## The Fermi velocity of crystals that contain oxygen: finding a suitable crystal

In this exercise, the Fermi velocity of 8 crystals that contain oxygen is calculated candidate by candidate with LDA in FLEUR, until one is found at 2.246 ×10⁵ m/s within 0.050 ×10⁵ m/s. The crystal structures used here had previously been relaxed with r2SCAN+D3(BJ).

The known values of the mean atomic mass for the candidates are given in the following table.

```
candidate  structure  mean atomic mass (u)
TaO2       CdI2 type                 70.98
InAuO2        P4/mmm                 85.95
AlAuO2        P4/mmm                 63.99
CoO2       CdI2 type                 30.31
ScAgO2        P4/mmm                 46.21
CuO2            R-3m                 31.85
HgO        rock salt                108.29
GaAgO2        P4/mmm                 52.40
```

Earlier results for crystals that contain oxygen show that those with a higher mean atomic mass mostly have a higher Fermi velocity as well. This guides the choice of the next candidate.

Starting with InAuO2, we obtain 2.668 ×10⁵ m/s.

This is too high, so a crystal with a lower mean atomic mass is taken next: TaO2, with a mean atomic mass of 70.98 u. It gives 3.134 ×10⁵ m/s.

The rule of thumb fails for TaO2, whose result lies further from the target. Other factors besides the mean atomic mass must play a part. We continue the search. Since the value is too high, the next candidate should have a lower mean atomic mass. We choose CoO2 (30.31 u), which gives 1.571 ×10⁵ m/s.

From a linear estimate based on the last two results, the target should lie at a mean atomic mass of about 47.87 u. The nearest candidate left is ScAgO2 (46.21 u), which gives 2.200 ×10⁵ m/s.

This crystal is therefore the one sought, and the search ends here.